A crystal with a chosen electron affinity from among films with (111) faces

This section follows a search among 8 films with (111) faces for an electron affinity of 4.790 eV, within 0.200 eV, in which the candidates are calculated one at a time with WC in SIESTA. Previous calculations have already established the mean nearest-neighbour distance of the candidates, and these values are listed here.

| candidate | crystal structure | film | mean nearest-neighbour distance (Å) |
|---|---|---|---|
| Ag2O(111) | Pn-3m | 10.9 Å | 2.0554 |
| Si3Cl(111) | – | 10 Å, H-capped, Cl at the surface | 2.2279 |
| RbNaS(111) | – | 9 Å, Na at the surface | 3.2756 |
| Si3Br(111) | – | 10 Å, H-capped, Br at the surface | 2.3084 |
| RbKS(111) | – | 9 Å, K at the surface | 3.3021 |
| SrF2(111) | fluorite | 10.2 Å | 2.4774 |
| Rb2S(111) | – | 9 Å, Rb at the surface | 3.3129 |
| Si3F(111) | – | 10 Å, H-capped, F at the surface | 2.0006 |

Earlier results for films with (111) faces show that those with a larger mean nearest-neighbour distance mostly have a smaller electron affinity. This guides the choice among the candidates.

For the first candidate, Si3F(111), the electron affinity is found to be 5.757 eV. The value is above the target, and the next candidate is therefore Si3Cl(111), whose mean nearest-neighbour distance of 2.2279 Å is larger. Its result is 4.729 eV. That agrees with 4.790 eV within the tolerance, so this crystal is the one we were looking for.